The runs below search for the pressure that gives Hf2SiC (R-3m) a Fermi velocity of 5.904 ×10⁵ m/s, allowing 0.030 ×10⁵ m/s either way. They were done with optB88-vdW in CP2K. Within this data set, results can only be looked up at 0, 2, 4 and 8 GPa.

The first setting tried is 0 GPa, and the result is 5.772 ×10⁵ m/s. The first run used a setting at one end of the available range, and its value came out too low. Only settings on one side of it remain, so the next run uses 2 GPa. It gives 5.911 ×10⁵ m/s. Since this falls within the tolerance, the search is complete. If one interpolates between the runs, a value of exactly 5.904 ×10⁵ m/s corresponds to about 1.90 GPa.